We searched among 11 crystals that contain indium for one with a mean nearest-neighbour distance of 2.440 Å, within 0.020 Å, calculating the mean nearest-neighbour distance with r2SCAN in VASP 6.6.1 for one candidate at a time. The mean atomic mass of each candidate is already known and is listed in the following table.

```
candidate,structure,mean atomic mass (u)
K3InF6,Fm-3m,35
GaIn2As2P,Imm2,80
Al2Ga2InAs5,Cm,68
Al2In3AsP4,R3m,60
In2Cu,antifluorite,98
ScInSiGeO7,C2,34
In6AsP5,C222,77
GaInSbP3,P3m1,67
AlGaInBiSb4,I-4,113
KIn6Cu4,P-6m2,89
AlInCu2Te4,I-4,97
```

Earlier results for crystals that contain indium show that those with a higher mean atomic mass mostly also have a larger mean nearest-neighbour distance, and this trend guided the choice among the candidates.

For the first candidate, In6AsP5, we obtain a mean nearest-neighbour distance of 2.564 Å. This is above the target, so we turned to a crystal with a lower mean atomic mass, namely Al2Ga2InAs5 (68 u), which gives 2.470 Å. A straight line through the last two results puts the target at a mean atomic mass of about 65 u. Of the candidates left, GaInSbP3 comes nearest, with 67 u. It gives 2.498 Å. The result for GaInSbP3 did not follow the expected trend and moved away from the target, a reminder that the mean atomic mass is not all that matters. The search went on from there. As the value lies above the target, the search continued with Al2In3AsP4, which has a lower mean atomic mass of 60 u and gives 2.446 Å. This crystal is therefore the one sought, and the search ended after four runs.